The task is to find the biaxial strain in the (001) plane at which InAgSe2 (I-42d) has a mean nearest-neighbour distance of 2.6125 Å. A deviation of 0.0010 Å is allowed. Each run is a calculation with PBEsol, done in the unnamed code. The runs can be done at -2, -1, 0, +1 and +2 %. No other settings are possible.

First, a run at 0 %. This gives 2.6069 Å. We have a value that is too low. It is known that stretching a crystal usually moves its atoms apart. This points to +1 % as the next setting. That run gives 2.6118 Å. The result lies within the tolerance. We are done after two runs.